The aim here is to find which of 11 films that contain indium has a surface energy of 0.67 J/m² within 0.05 J/m², calculating the surface energy with PET-OMAD-S+D3(BJ) in UPET for one candidate at a time.

Known from earlier work, the mean nearest-neighbour distance of each candidate appears in the table below.

```
candidate,crystal structure,film,mean nearest-neighbour distance (Å)
InAs(10-10),wurtzite,3.7 Å,2.594
In5SbAs4(11-20),R3m,4.4 Å,2.617
Ga2InAs2P(11-20),P3m1,8.1 Å,2.408
SrIn2P2(11-20),P6_3/mmc,4.1 Å,2.579
InCuO2(10-10),R-3m,5.7 Å,1.856
Ga2InN3(100),Cmc2_1,9.9 Å,1.929
GaInO3(11-20),R3c,7.9 Å,1.949
Ga3InN4(010),Cm,6.5 Å,1.906
In2O3(10-11),R-3c,4.6 Å,2.067
YSc2In2N5(010),Imm2,4.7 Å,2.207
ScAlIn2N4(010),Cm,5.1 Å,1.952
```

Since earlier results for films that contain indium mostly pair a larger mean nearest-neighbour distance with a lower surface energy, candidates were chosen with this in mind. For YSc2In2N5(010), the first candidate, the calculated surface energy is 1.47 J/m². Since the result lies above the target, the next candidate has a larger mean nearest-neighbour distance. It is In5SbAs4(11-20), at 2.617 Å, and it gives 0.65 J/m². That matches 0.67 J/m² within the tolerance, so this crystal is the one being looked for.